## Search among tin-doped crystals for a target gap between filled and empty levels

Among 15 tin-doped crystals, which one has a gap between filled and empty levels of 1.055 eV, within 0.100 eV? r2SCAN+D3(BJ)-ATM calculations in the unnamed code are run for one candidate at a time.

From earlier calculations, the candidates have the following values of distance to the site's neighbours.

```
candidate   crystal structure                      defect  mean distance to neighbours (Å)
Na3InP2O8                C2/m  Sn-doped, cell of 56 atoms                           1.9287
Zn2Si2As3P                 C2  Sn-doped, cell of 48 atoms                           2.5467
Ga2CuAsSe2              I-4m2  Sn-doped, cell of 54 atoms                           2.5136
Ga4GeSb2Se              I-42m  Sn-doped, cell of 40 atoms                           2.5781
HfTi3O8                  Immm  Sn-doped, cell of 36 atoms                           2.0504
SiS2                   P2_1/c  Sn-doped, cell of 36 atoms                           2.3992
ZrO2                 P4_2/nmc  Sn-doped, cell of 48 atoms                           2.0142
Al4Se3S                  P3m1  Sn-doped, cell of 32 atoms                           2.5848
LaTaO4                 Cmc2_1  Sn-doped, cell of 24 atoms                           2.0465
Si5GeC4                   I-4  Sn-doped, cell of 40 atoms                           2.1611
SrSiO3       cubic perovskite  Sn-doped, cell of 40 atoms                           1.9948
LaVO4                  P2_1/c  Sn-doped, cell of 24 atoms                           1.9705
ScZnInO4                  R3m  Sn-doped, cell of 28 atoms                           2.1450
Sc2Se3                    R-3  Sn-doped, cell of 40 atoms                           2.8036
GaS                  P6_3/mmc  Sn-doped, cell of 32 atoms                           2.5298
```

For tin-doped crystals, earlier results indicate that the gap between filled and empty levels is mostly smaller where the distance to the site's neighbours is larger. The search uses this to decide which candidate to try. First candidate: Sn-doped ScZnInO4, with 0.000 eV. Too low, so the search moves to a smaller distance to the site's neighbours. Sn-doped Na3InP2O8 has 1.9287 Å and gives 1.055 eV. This is the crystal searched for. The search ends.